### A screen of crystals of space group P3m1 by band gap

Which of 10 crystals of space group P3m1 has a band gap of 1.213 eV, within 0.040 eV? The band gap was calculated for one candidate at a time with HSEsol in VASP. Structural relaxation was carried out beforehand with PBEsol, and the resulting structures were used without further change. The table below lists the mean atomic mass of each candidate, which is already known.

\begin{tabular}{lr}
\hline
candidate & mean atomic mass (u) \\
\hline
AlBN2 & 16 \\
InBSbP & 70 \\
MgZnCd2O4 & 47 \\
CuInS2 & 61 \\
AlB2PN2 & 18 \\
Cd6Se5S & 92 \\
ZnHgTeSe & 118 \\
In2SbAs & 107 \\
Zn3CdO4 & 47 \\
AlBP2 & 25 \\
\hline
\end{tabular}

For crystals of space group P3m1, earlier results indicate that the band gap is mostly smaller where the mean atomic mass is higher. The choice of candidates follows this tendency.

1. The value obtained for MgZnCd2O4, the starting candidate, is 1.403 eV.
2. As the result exceeds the target, the search moves to a higher mean atomic mass. The next candidate, CuInS2 (61 u), yields 1.192 eV.

Since the value is within the tolerance, this crystal is identified as the one sought, and no further candidates need to be examined.